We look for a crystal with a formation energy of -0.475 eV/atom, within 0.080 eV/atom, among 11 crystals of space group R-3m that contain platinum, calculating one candidate after another with PBE in CP2K. Here are the candidates alongside their volume per atom, as found in earlier calculations.

| candidate | volume per atom (Å³) |
|---|---|
| PdPt | 15.499 |
| MgPt | 16.626 |
| Co3Pt2Si10 | 14.176 |
| CuPt | 14.091 |
| CoPtO2 | 10.584 |
| K4PdPtF12 | 17.137 |
| Cs4PdPtF12 | 22.350 |
| Rb4PdPtF12 | 19.229 |
| AgPt | 16.397 |
| PtPbCl6 | 34.347 |
| CoPtSi4 | 14.510 |

Looking at earlier results for crystals of space group R-3m that contain platinum, a larger volume per atom generally comes with a lower formation energy. This trend, limited to crystals of space group R-3m that contain platinum, shapes the search.

The search opens with Co3Pt2Si10, and the result is -0.393 eV/atom. The last result is too high. Going to a larger volume per atom means CoPtSi4, with 14.510 Å³, and its result is -0.415 eV/atom. This is the crystal being sought, so the search ends here.